At which thickness of a film with (11-20) faces does the surface energy of NbS (NiAs type) come to 0.905 J/m² within 0.006 J/m²? This was determined from a series of MACE-MPA-0 calculations performed with MACE. Runs are available at 4.9, 6.5, 8.1 and 9.8 Å and at no other settings.

The first run, at 9.8 Å, gives 0.875 J/m².

Since the first run was made at an extreme setting and the value obtained was too low, the remaining settings all lie on one side. Of these, 8.1 Å is the next, and it gives 0.903 J/m². The target of 0.905 J/m² is met at 8.1 Å, where the value is 0.903 J/m². This required two runs in total.